### Search over biaxial strain in the (001) plane for a target volume per atom of HfSnPb2O6 (P4mm)

Calculations with PBEsol, performed in VASP 6.6.1, were used to establish at which biaxial strain in the (001) plane the volume per atom of HfSnPb2O6 (P4mm) came to 13.797 Å³ within a tolerance of 0.020 Å³. The calculations were restricted to -1, -0.5, 0, +0.5 and +1 %, and no other settings were available.

The search began at +0.5 %, where the result was 13.965 Å³.

The current value was too high, and because stretching a crystal usually gives it more volume, the search turned to the side this implied. At -0.5 % the result was 13.797 Å³. The value was within the tolerance, so the search concluded after two runs.